The question here is at which pressure the lattice parameter c of W2MoO9 (P4/mmm) reaches 11.365 Å, within 0.008 Å. We answer it with PBE calculations in CP2K 2026.2. The available settings are 0, 2.5, 5, 7.5 and 10 GPa, and no others can be run.

The first run, at 0 GPa, gives 11.440 Å. Given that pressure usually shortens the lattice parameters, and with the last value too high, the search moves on to 5 GPa. That run gives 11.360 Å. With that, the result is inside the tolerance and no further runs are needed.